Finding the biaxial strain in the (001) plane that gives GaInP2 (P-4m2) a chosen minimum direct gap

At which biaxial strain in the (001) plane does the minimum direct gap of GaInP2 (P-4m2) come to 1.40 eV, within 0.01 eV? The following runs with G0W0@PBE in VASP settle this. Before these calculations, the structures had been relaxed with PBE. Only the settings -2, -1, 0, +1 and +2 % can be used for runs.

Our first setting is 0 %. The result is 1.34 eV. This is below the target, and one run does not show which way to go, so a second run is made at +2 %. It gives 1.19 eV. Drawing a straight line through the last two results, we expect the target near −0.8 %. We run the closest available setting, −1 %, and get 1.40 eV. This meets the target within the tolerance, and the search is complete after three runs.